The task here is to pick out, from 15 single layers, one with an effective electron mass of 0.90 mₑ to within 0.03 mₑ. The effective electron mass is calculated one crystal after another, using rev-vdW-DF2 in VASP.

Here is the minimum direct gap for each candidate, taken from earlier calculations.

```
candidate     minimum direct gap (eV)
TlGeF3                            4.3
Zr2Se3S                           0.5
ZrPtSe2S2                         1.0
GaSb3Te2SeS3                      0.6
BiSb5Te7Se2                       0.9
AlCl3                             5.5
Mo4Se7S                           1.5
WS2                               1.9
ZnPtO2                            1.2
PbBi2Se4                          1.2
SnPS3                             1.9
Sn2BiSb3Te8                       0.9
GeSnS3                            1.9
BAs                               0.8
BiBr3                             3.1
```

Guide for the choice: in earlier results for single layers, those with a larger minimum direct gap mostly also have a larger effective electron mass.

The first run is for Mo4Se7S: 0.62 mₑ.

That's too low, so next is a crystal with a larger minimum direct gap: BiBr3, at 3.1 eV. It gives 0.49 mₑ.

With BiBr3, the result moved off target despite its minimum direct gap. The search goes on. Since the result is too low, TlGeF3 is taken next, with its larger minimum direct gap of 4.3 eV. It gives 0.92 mₑ.

So this crystal is the one, and no further candidates need checking.